### Matching the maximum zone-centre phonon frequency without LO shift to a target across crystals that contain scandium

The goal is a maximum zone-centre phonon frequency without LO shift of 248.67 cm⁻¹, to within 30.00 cm⁻¹, among 9 crystals that contain scandium. Candidates are calculated one after another with MACE-MPA-0 in MACE.

For every candidate, the volume per atom is already available from previous calculations and is listed below.

```
candidate,structure,volume per atom (Å³)
LaScN2,P4/mmm,15.51
YSc3InN5,Imm2,12.48
Sc3AlO6,R3,11.06
ScCoBC,P4mm,10.65
ScInO3,R3,13.35
ScGa2Au,Heusler,18.16
CeScO3,P3m1,13.55
Y2ScN3,P-3m1,13.71
YScSi2O7,C2,12.53
```

Among crystals that contain scandium, a larger volume per atom has mostly gone with a lower maximum zone-centre phonon frequency without LO shift in earlier results, and the search uses this.

YScSi2O7 comes first and gives 1014.37 cm⁻¹. Above the target. Next is LaScN2, whose volume per atom is larger at 15.51 Å³, with a result of 425.49 cm⁻¹. The result is above the target. We move to a larger volume per atom and take ScGa2Au (18.16 Å³), which gives 172.56 cm⁻¹. After three runs, the search ends without a match. The results so far and the search rule place the wanted volume per atom between 15.51 Å³ and 18.16 Å³, but none of the untried candidates falls in that range. The closest result was that of ScGa2Au, at 172.56 cm⁻¹.